Matching a target density within a set of crystals that contain nitrogen

We want to find, among 10 crystals that contain nitrogen, one whose density is 14.99 g/cm³ to within 0.30 g/cm³. Each candidate is calculated in turn with PBE in the unnamed code.

For guidance, the table below gives the known mean atomic mass of each candidate.

<table>
<tr><th>candidate</th><th>mean atomic mass (u)</th></tr>
<tr><td>HfBeC2N (P4/mmm)</td><td>45.1</td></tr>
<tr><td>ScAl3N4 (P3m1)</td><td>22.7</td></tr>
<tr><td>CaGe4N (P-43m)</td><td>57.4</td></tr>
<tr><td>Ge4N (P6/mmm)</td><td>60.9</td></tr>
<tr><td>B2N (Pn-3m)</td><td>11.9</td></tr>
<tr><td>Si3N4 (Fd-3m)</td><td>20.0</td></tr>
<tr><td>Y3N (I4/mmm)</td><td>70.2</td></tr>
<tr><td>BeWN4 (I4_1/a)</td><td>41.5</td></tr>
<tr><td>TaN (I4_1md)</td><td>97.5</td></tr>
<tr><td>Hf3TiN4 (P-6m2)</td><td>79.9</td></tr>
</table>

Earlier results for crystals that contain nitrogen show that those with a higher mean atomic mass mostly have a higher density, and this guides which candidate to try next.

1. The first candidate is B2N, and its density comes out as 2.67 g/cm³.
2. Below target. The next choice is TaN, with a higher mean atomic mass of 97.5 u. Its result is 14.81 g/cm³.

This is the crystal we were looking for, so the search ends here, after two runs.